### Searching among crystals that contain aluminium for a wanted minimum direct gap

Using PBE+D3 in CP2K 2026.2, we calculate the minimum direct gap of one candidate at a time, looking among 11 crystals that contain aluminium for one that gives 0.383 eV within 0.090 eV.

Before starting, it helps to list what we already know: the mean atomic mass of every candidate.

| candidate | mean atomic mass (u) |
|---|---|
| AlGa2As2P (I-4m2) | 57.9 |
| LiAlCl4 (P-4m2) | 29.3 |
| K2NaAlAs2 (Ibam) | 46.3 |
| AlB7N8 (P-6m2) | 13.4 |
| AlGaIn2N4 (I-4) | 47.8 |
| Al2GaInN4 (I-4) | 36.8 |
| InAlSb2 (P3m1) | 96.3 |
| GaAlAs2 (P3m1) | 61.6 |
| Al3InSb2As2 (Pmm2) | 73.6 |
| LaAlO3 (R-3c) | 42.8 |
| AlBSbAs (R3m) | 58.6 |

Earlier results for crystals that contain aluminium show that those with a higher mean atomic mass mostly have a smaller minimum direct gap. We can use this to guide our choice.

1. We start with AlBSbAs. The calculation gives 1.243 eV.
2. To bring the value down toward the target, we try Al3InSb2As2, with a higher mean atomic mass of 73.6 u. The result is 0.392 eV.

This lies within the tolerance, so the search ends with this crystal.